Finding a crystal with the right density among crystals of three elements

Let's find a crystal among 10 crystals of three elements whose density is 18.096 g/cm³, within 0.400 g/cm³. We run SevenNet with SevenNet-l3i5 on one candidate at a time.

We don't have to calculate the mean atomic mass. It is already known for all candidates:

```
candidate	mean atomic mass (u)
CrAlMo (I4mm)	58.31
FeCoPt6 (P4mm)	160.66
Cd2SeS (P3m1)	83.96
Co2Ni3Si10 (R-3m)	38.32
TiTaB2 (R-3m)	62.61
LiCoF4 (P2_1/c)	23.64
WMoN (R3m)	97.93
Ti7NbC4 (R3m)	39.67
Sr2IrO4 (I4/mmm)	61.64
AlGa3P4 (P3m1)	45.01
```

We can use a trend from earlier results: among crystals of three elements, the mean atomic mass and the density mostly rise together. So when the density should be higher, we pick a candidate whose mean atomic mass is higher.

The first candidate is Cd2SeS, which gives 4.968 g/cm³. With the value below the target, FeCoPt6 is tried next for its higher mean atomic mass of 160.66 u. The result is 18.306 g/cm³. This is the one, so we stop the search here.